The question considered is which of 9 crystals of two elements reaches an effective hole mass of 0.502 mₑ, with a tolerance of 0.050 mₑ. The effective hole mass is computed candidate by candidate, with r2SCAN+D3(BJ) in the unnamed plane-wave code. The minimum direct gap of each candidate is known from earlier calculations and is listed below.

| candidate | minimum direct gap (eV) |
|---|---|
| WSe2 (P6_3/mmc) | 1.6 |
| HgI2 (P4_2/nmc) | 1.5 |
| Sb2Te3 (R-3m) | 0.3 |
| BeCl2 (Ibam) | 7.3 |
| AlN (wurtzite) | 5.0 |
| CdCl2 (P-4m2) | 3.5 |
| WS2 (R3m) | 2.0 |
| ZnSe (zinc blende) | 1.9 |
| AlCl3 (C2/m) | 5.9 |

Among crystals of two elements, a larger minimum direct gap has mostly gone with a larger effective hole mass in earlier results, and the search uses this as a guide. The first candidate is AlN, with an effective hole mass of 0.684 mₑ. The value is above the target. Next comes a crystal with a smaller minimum direct gap: CdCl2, at 3.5 eV. Its result is 1.066 mₑ. Contrary to the tendency assumed, CdCl2 gives a result further from the target. Other factors besides the minimum direct gap evidently play a part. To bring the result down, a crystal with a smaller minimum direct gap is chosen, namely WS2 at 2.0 eV, and it yields 0.640 mₑ. A linear estimate from the last two results places the target near a minimum direct gap of 1.5 eV. The closest remaining candidate is HgI2, at 1.5 eV, which yields 0.507 mₑ. With this result the target of 0.502 mₑ is met within the tolerance, and this crystal is therefore the answer.